Goal: find the pressure at which the volume per atom of VO2 (P4_2/mnm) is 9.31 Å³, give or take 0.02 Å³. The calculations are done with PET-OMAD-S in UPET. Only a fixed set of settings is available for runs, namely 0, 2.5, 5 and 10 GPa.

The first result, at 0 GPa, is 9.50 Å³.

Given that pressure lowers the volume per atom, and with the last value too high, the search moves on to 5 GPa. That run gives 9.31 Å³.

With that, the result is inside the tolerance and no further runs are needed.